There are 9 crystals of space group Pmc2_1 to choose from. The target is a minimum direct gap of 0.489 eV, with a tolerance of 0.080 eV. The candidates are calculated one after another with PBEsol in Quantum ESPRESSO.

For all candidates, the mean atomic mass is already available. The following table lists it.

```
candidate,mean atomic mass (u)
Cd2TeSe,108
GaAlAs2,62
Pb2TeSe,155
Cu2BrCl,61
ScInN2,47
B2PN,17
AlInP2,51
ZrHfO4,56
LiHSe,29
```

Earlier results for crystals of space group Pmc2_1 show a trend. Those with a higher mean atomic mass mostly have a smaller minimum direct gap. We use this to guide the choice. The search begins with AlInP2. Its minimum direct gap is 1.583 eV. This result is too high. So the next candidate should have a higher mean atomic mass. I chose Cd2TeSe, with a mean atomic mass of 108 u. It gives 0.456 eV. The target of 0.489 eV is met within the tolerance. The search over crystals took two runs.